## Screening crystals of space group P-31m that contain oxygen for a target elastic constant C11

Among 11 crystals of space group P-31m that contain oxygen, one with an elastic constant C11 of 241.36 GPa (tolerance 4.00 GPa) is sought. The elastic constant C11 is calculated candidate by candidate using PBEsol in VASP 6.6.1. For reference, the table below lists the mean nearest-neighbour distance of every candidate from previous calculations.

| candidate | mean nearest-neighbour distance (Å) |
|---|---|
| La2MoO6 | 2.0395 |
| Ta2PbO6 | 2.0532 |
| In2MoO6 | 1.9784 |
| LiGaPb2O6 | 2.0591 |
| CaSb2O6 | 2.0482 |
| BaSb2O6 | 2.0848 |
| SnSb2O6 | 2.0663 |
| Tl2MoO6 | 1.9976 |
| GaSiO3 | 1.8090 |
| CdAs2O6 | 1.9020 |
| PbAs2O6 | 1.9324 |

The choice is guided by earlier results for crystals of space group P-31m that contain oxygen: in these, the elastic constant C11 is mostly lower where the mean nearest-neighbour distance is larger.

The search starts with BaSb2O6, which gives 205.09 GPa. Since this lies below the target, the next candidate is Tl2MoO6, with a smaller mean nearest-neighbour distance of 1.9976 Å. It gives 255.98 GPa. On a linear estimate, the target corresponds to a mean nearest-neighbour distance near 2.0227 Å. Among the remaining crystals La2MoO6 is closest, at 2.0395 Å, and its result is 240.99 GPa. That matches the target of 241.36 GPa, and the search stops after three runs.